The question here is which of 11 crystals of two elements has a density of 6.1 g/cm³, within 0.3 g/cm³. We calculate the density for one candidate at a time with PBE in VASP 6.6.1. Here are the candidates with their known mean atomic mass:

| candidate | structure | mean atomic mass (u) |
|---|---|---|
| SiC2 | Imm2 | 17.37 |
| Ni3S2 | R32 | 48.04 |
| TiW | R-3m | 115.85 |
| TiAu | P-3m1 | 122.42 |
| TiRu3 | Immm | 87.77 |
| HfIn | CsCl type | 146.66 |
| Al3Ni | Pnma | 34.91 |
| Sr7Ca | Fm-3m | 81.68 |
| Ti3Sn | Cmcm | 65.58 |
| TiBe3 | Immm | 18.73 |
| Al2Rh | P4/mmm | 52.29 |

For crystals of two elements, earlier results suggest that the mean atomic mass and the density tend to rise together: a higher mean atomic mass mostly means a higher density. That guides which candidate to try. The first candidate, TiBe3, gives 2.9 g/cm³. Too low, so the next candidate should have a higher mean atomic mass. We take Al2Rh (52.29 u) and get 5.1 g/cm³. Drawing a straight line through the last two points, the target should be near a mean atomic mass of 67.54 u. We take Ti3Sn (65.58 u), the nearest one left, and get 6.1 g/cm³. Ti3Sn meets the target with 6.1 g/cm³, close enough to 6.1 g/cm³. That took three runs.